### Screening crystals that contain magnesium for a target band gap

Here the question is which crystal among 10 crystals that contain magnesium reaches a band gap of 5.3 eV, within 0.1 eV. We calculate the band gap candidate by candidate with mBJ in VASP 6.6.1. The crystal structures used here had been relaxed beforehand with PBE. We can use the mean atomic mass, which is already known for all candidates, and which the table below lists.

| candidate | structure | mean atomic mass (u) |
|---|---|---|
| K2MgSnO4 | F-43m | 35.7 |
| MgSiN2 | Pna2_1 | 20.1 |
| Mg2SeS | R3m | 39.9 |
| MgZn7S8 | P3m1 | 46.2 |
| MgO | Pm-3n | 20.2 |
| LaYMgO4 | I4mm | 45.2 |
| Mg4CdO5 | Cm | 29.0 |
| MgCdSn2O6 | R3 | 47.0 |
| Mg2SeS | P3m1 | 39.9 |
| MgZnAl4O8 | F-43m | 23.3 |

Earlier results for crystals that contain magnesium show that those with a higher mean atomic mass mostly have a smaller band gap, and we use this to guide the choice of candidates.

We start with MgZn7S8, whose band gap comes out as 3.8 eV. That falls short of the target, so we move to Mg4CdO5, which has a lower mean atomic mass of 29.0 u. The calculation gives 3.6 eV. The result for Mg4CdO5 moved away from the target, against the rule of thumb, so the mean atomic mass is not all that counts. We continue the search. Since we are below the target, the next candidate should have a lower mean atomic mass. We choose MgO, whose mean atomic mass is 20.2 u, and get 5.4 eV. This crystal is therefore the one we were looking for, and the search ends here.